A crystal with a density of 8.8 g/cm³, within 0.2 g/cm³, is sought among 11 crystals of three elements. One candidate at a time is calculated with SevenNet-l3i5 in SevenNet 0.13.0. The table gives the known mean atomic mass for every candidate.

| candidate | mean atomic mass (u) |
|---|---|
| YAlO3 (cubic perovskite) | 32.78 |
| YMnO3 (P6_3/mmc) | 38.37 |
| LiCuCl2 (P4/mmm) | 35.35 |
| Fe2NiB (I-4) | 45.30 |
| VNiP (half-Heusler) | 46.87 |
| HfGeN2 (R-3m) | 69.78 |
| ZrTi3Si8 (Amm2) | 38.29 |
| Sc2ZnPb (P4/mmm) | 90.62 |
| ZrInNi4 (F-43m) | 73.47 |
| TiVC2 (R-3m) | 30.71 |
| Ta3CrO8 (Immm) | 60.24 |

Among crystals of three elements, a higher mean atomic mass mostly goes with a higher density. This is known from earlier results. We use it to choose the next candidate. Candidate 1 is ZrTi3Si8. Its density is 4.2 g/cm³. The result is below the target. A higher mean atomic mass is chosen next: ZrInNi4, with 73.47 u, which gives 8.9 g/cm³. This crystal is the one that was sought. Its value matches the target of 8.8 g/cm³ within the tolerance.